Goal: a mean nearest-neighbour distance of 2.367 Å (within 0.006 Å) for Ga3AsP2 (Cmc2_1), to be reached by adjusting the share of Ga replaced by In. All runs used PBEsol in VASP. Runs were possible only at 0, 16.7, 66.7, 83.3 and 100 %.

First run at 66.7 %: 2.434 Å.

Too high. With only one point the direction was not known, so a second run followed at 0 %, giving 2.367 Å. The search ended here, since the result was inside the tolerance. Total: two runs.